At what biaxial strain in the (0001) plane does the mean nearest-neighbour distance of Pt3Te4 (R-3m) come to 2.658 Å, within a tolerance of 0.002 Å? This is settled by calculations at the PBE+D3(BJ) level in VASP 6.6.1. Calculations are, however, available only at 0, +1, +2 and +3 %, so the answer must be drawn from these settings alone.

We begin at 0 %, which gives 2.647 Å. Because stretching a crystal usually moves its atoms apart, a value that is too low indicates which side of the range to explore. The next run, at +1 %, yields 2.657 Å. The result lies within the tolerance, so no further runs are needed.